### Setting the minimum direct gap of Sr2TiSnO6 (I4/m) through the strain along [100] under uniaxial stress

The task is to find the strain along [100] under uniaxial stress at which Sr2TiSnO6 (I4/m) has a minimum direct gap of 4.50 eV, within 0.01 eV, using r2SCANh in the unnamed plane-wave code. Relaxation of the crystal structures was done first, with PBEsol. Calculations are available only at the following settings: -1.6, -0.8, 0, +0.8 and +1.6 %.

The run at 0 % comes first and gives 4.45 eV. Since the value is too low and its trend unknown, a second run is made at +1.6 %. It yields 4.39 eV. A straight line through the last two runs reaches the target at about -1.33 %. The nearest available setting, -1.6 %, gives 4.50 eV. The target of 4.50 eV is thus met within the tolerance, and the search stops here.